The aim is to find the biaxial strain in the (0001) plane at which the in-plane stress of Mg3Au (P6_3/mmc) comes to 1.0 GPa, within 0.2 GPa. Calculations with SevenNet-l3i5 in SevenNet are used for this. Only the settings -1.6, -0.8, +0.8 and +1.6 % are available for runs.

The initial run at −0.8 % gives a value of −1.0 GPa. As more stretching needs more tensile stress, and the present result is too low, the setting +0.8 % lies on the appropriate side. Its run gives 0.9 GPa. The result lies within the tolerance of the target value, so the search is complete after two runs.